Among 11 chlorine-doped crystals, the aim is to find one with a substitution energy of 2.83 eV, within 0.20 eV. The substitution energy is calculated with PBEsol in VASP 6.6.1, one candidate at a time.

Earlier calculations give the distance to the site's neighbours of each candidate. The values are listed below.

\begin{tabular}{lrrr}
\hline
candidate & crystal structure & defect & mean distance to neighbours (Å) \\
\hline
Nb4Ag2O11 & R3c & Cl-doped, cell of 34 atoms & 2.58 \\
Zn6TeSe3S2 & Pm & Cl-doped, cell of 24 atoms & 2.58 \\
Sn4P3 & R-3m & Cl-doped, cell of 28 atoms & 2.96 \\
BaIr2B2 & I4/mmm & Cl-doped, cell of 25 atoms & 2.71 \\
Cs3TaO8 & I-42m & Cl-doped, cell of 24 atoms & 2.44 \\
MgZnCdTe3 & P6\_3mc & Cl-doped, cell of 36 atoms & 2.91 \\
Zn2TeSe & P-4m2 & Cl-doped, cell of 32 atoms & 2.63 \\
ZnSe & Imm2 & Cl-doped, −0.75\% biaxial strain in the (110) plane, cell of 32 atoms & 2.56 \\
NbMoB4 & Pmmm & Cl-doped, cell of 24 atoms & 2.23 \\
IrO2 & P4\_2/mnm & Cl-doped, cell of 24 atoms & 2.19 \\
Mg4Te3Se & P-4m2 & Cl-doped, cell of 32 atoms & 2.67 \\
\hline
\end{tabular}

Among chlorine-doped crystals, a larger distance to the site's neighbours mostly goes with a smaller value of the substitution energy, according to earlier results. The search uses this relation.

For the first candidate, Cl-doped Zn6TeSe3S2, the substitution energy is 1.12 eV.

The value falls short of the target, so the search moves to a smaller distance to the site's neighbours. The next candidate, Cl-doped Cs3TaO8, has 2.44 Å. It yields -0.21 eV.

For Cl-doped Cs3TaO8, the value moved the wrong way. The distance to the site's neighbours alone does not determine the result. Further candidates are examined. Since the result is too low, a candidate with a smaller distance to the site's neighbours is chosen. Cl-doped IrO2 has a distance to the site's neighbours of 2.19 Å and gives 2.88 eV.

This crystal is therefore the one sought, and the search ends.